We want the mean nearest-neighbour distance of Cd2Hg3Te3Se2 (Imm2) at 2.718 Å, within 0.002 Å, and need the biaxial strain in the (001) plane that gets us there. Method: PBEsol, program: VASP 6.6.1. The available settings are limited to -3, -1.5, 0, +1.5 and +3 %, and the answer must be sought among these.

The first run, at 0 %, gives 2.726 Å. -3 % is the next setting to try, since the current value is too high and stretching a crystal usually moves its atoms apart. It comes out at 2.710 Å. A straight line through the last two runs hits the target at about -1.5 %. The nearest available setting is -1.5 %, which gives 2.718 Å. That matches 2.718 Å within the tolerance. Search finished.